I searched for the biaxial strain in the (11-20) plane at which the density of Pb3P2O8 (R-3m) is 7.481 g/cm³, give or take 0.010 g/cm³, using rev-vdW-DF2 in VASP 6.6.1. Runs are possible at 0, +1, +2 and +3 % and at no setting in between.

First I tried +1 % and got 7.571 g/cm³. With the current value too high, and given that stretching a crystal usually lowers its density, the sensible next step was +3 %. It produced 7.381 g/cm³. Going by a straight line through the last two points, about +1.9 % should hit the target. The nearest setting, +2 %, gave 7.484 g/cm³. That was close enough, so the search ended after three runs.